We wish to determine the biaxial strain in the (001) plane for which ScTiCu2 (P4/mmm) has a mean nearest-neighbour distance of 2.6924 Å, allowing a tolerance of 0.0009 Å. Each trial is a calculation with MACE-MPA-0, carried out in MACE. The search is restricted to the settings at which runs can be performed, namely -3.6, -2.4, -1.2 and 0 %.

Starting at 0 %, we obtain 2.7074 Å. Because stretching a crystal usually moves its atoms apart, a result that is too high tells us on which side of the current setting to look. The next run uses -2.4 % and yields 2.6920 Å.

The result therefore meets the target within the tolerance. In total, two runs were needed. An interpolation between the runs places the exact value 2.6924 Å at roughly -2.34 %.